We're looking through 12 point defects in crystals that contain lithium for a defect formation energy of 4.17 eV, with a tolerance of 0.50 eV. The defect formation energy of each candidate is calculated with PBEsol in Quantum ESPRESSO as we go.

We can write down the outward shift of the neighbours for each candidate, since earlier calculations already give it:

```
candidate	crystal structure	defect	mean outward shift of neighbours (Å)
Li2NbSbO6	R-3	Li vacancy, cell of 39 atoms	0.10
LiTi2InO6	R3	Ti vacancy (site 1 of 2), cell of 39 atoms	0.32
LiO	P-62m	O vacancy (site 1 of 2), cell of 35 atoms	-0.05
NaLiTaNbO6	C2	O vacancy (site 2 of 3), cell of 29 atoms	0.04
Li2Cu2TeSe	P4mm	Te-on-Se antisite, cell of 24 atoms	0.07
Li4ZnRh2Pb	R3m	Li vacancy (site 4 of 4), cell of 31 atoms	-0.06
LiHf2InRh4	R-3m	Rh vacancy (next to 4 Hf, 1 In, 3 Li and 6 Rh), cell of 31 atoms	-0.01
Li2TaNbO6	R3	Li-on-Ta antisite, cell of 40 atoms	0.13
CaLiN	Pnma	Ca vacancy, cell of 23 atoms	-0.37
LiSc2Co	Heusler	Sc vacancy, cell of 31 atoms	-0.44
Cs2LiIrC6N6	Fm-3m	Cs vacancy, cell of 31 atoms	0.03
Li3Au	Fm-3m	Li vacancy (next to 8 Li), cell of 31 atoms	-0.20
```

We can lean on earlier results here. For point defects in crystals that contain lithium, a larger outward shift of the neighbours mostly comes with a higher defect formation energy. The search opens with the Sc vacancy in LiSc2Co, with a defect formation energy of 1.93 eV. The result lies below the target. The next candidate therefore has a larger outward shift of the neighbours, namely the Ca vacancy in CaLiN at -0.37 Å, and gives 4.40 eV. So the search is over, since this crystal is the one being looked for.